This search determines the biaxial strain in the (10-10) plane that brings the minimum direct gap of Mg2TiSiO6 (R3) to 3.34 eV, within 0.01 eV. Calculations use PBE and are performed in VASP 6.6.1. Runs are available only at the following settings: -1.6, -0.8, 0, +0.8 and +1.6 %.

First run: setting 0 %, result 3.42 eV. This is above the target. One run does not show in which direction to move, so a second run is made at −0.8 %. It gives 3.44 eV. Reversing direction, the run at +0.8 % gives 3.38 eV. The last two results, joined by a straight line, put the target near +1.87 %. The run is made at +1.6 %, the closest available setting, and gives 3.34 eV. This meets the target within the tolerance, which concludes the search.